**Matching a wanted maximum zone-centre phonon frequency without LO shift within a set of crystals of space group I-42d**

Among 10 crystals of space group I-42d, we look for one with a maximum zone-centre phonon frequency without LO shift of 592 cm⁻¹, to within 20 cm⁻¹. Each candidate is calculated in turn with PBEsol, using VASP 6.6.1.

The table below lists the known mean atomic mass of each candidate.

| candidate | mean atomic mass (u) |
|---|---|
| CuSbN2 | 53.3 |
| GeSe2 | 76.9 |
| BeGeN2 | 27.4 |
| MgCdS2 | 50.2 |
| ZnCN2 | 26.4 |
| GaAuTe2 | 130.5 |
| GaCuS2 | 49.3 |
| B2TeC | 40.3 |
| SrSiAs2 | 66.4 |
| LiInSe2 | 69.9 |

For crystals of space group I-42d, earlier results suggest that where the mean atomic mass is higher, the maximum zone-centre phonon frequency without LO shift is mostly lower. That points us toward the next candidate. For LiInSe2, the first candidate, the maximum zone-centre phonon frequency without LO shift is 349 cm⁻¹. The value falls short, so we go to CuSbN2, whose mean atomic mass of 53.3 u is lower. We obtain 604 cm⁻¹. With this crystal the target of 592 cm⁻¹ is met, and the search ends after two runs.